At which share of Ge replaced by Hf does GeO2 (rutile) reach a band gap of 2.05 eV, within 0.10 eV? We answer this with PBEsol calculations in GPAW 26.7.0. The available settings are 0, 25, 50, 75 and 100 %, and runs are limited to these.

We start at 0 % and obtain 1.33 eV.

Starting from an extreme setting left just one direction open once the first value proved too low. Next in line is 50 %, which yields 1.79 eV.

Linearly, the last two runs point to about 78 %. Running at 75 %, the nearest available, yields 2.06 eV.

That is close enough to the target of 2.05 eV, and the search stops here.